**Finding the pressure that gives Ca2SiO4 (I4/mmm) a chosen effective hole mass**

Problem: find the pressure for which the calculated effective hole mass of Ca2SiO4 (I4/mmm) lies within 0.006 mₑ of 1.068 mₑ. Method: rMS-RPBEl, in VASP. Only the following settings are available for runs: 0, 4, 8 and 16 GPa.

The first run, at 0 GPa, gives 1.182 mₑ. The result at the extreme setting exceeds the target, which leaves settings on a single side. Of these, 4 GPa is the next to run, and it returns 1.081 mₑ. Still short of the target, we go on in the same direction to 16 GPa, which yields 1.045 mₑ. If the value changes linearly, the target lies at about 8.3 GPa. So we take 8 GPa, the nearest setting, and find 1.066 mₑ. The value falls within the tolerance, so no further runs are needed. In all, the search took four runs.